## Adjusting strain along [001] under uniaxial stress to set the band gap of AlInAsP (Pmm2)

For AlInAsP (Pmm2), the strain along [001] under uniaxial stress giving a band gap of 0.889 eV, within 0.010 eV, was sought. The runs used PBEsol in VASP 6.6.1. Runs were available for -1.5, 0, +1.5 and +3 %, and only for these.

A first run was made at 0 %. It gave 1.028 eV. Since the result was too high and a single run gave no direction, a second run followed at -1.5 %. The result was 1.085 eV. Taking a straight line through the previous two runs, the target lay at about +3.7 %. +3 % was the nearest setting available and gave 0.892 eV. Since this met the target within the tolerance, the search was complete after three runs.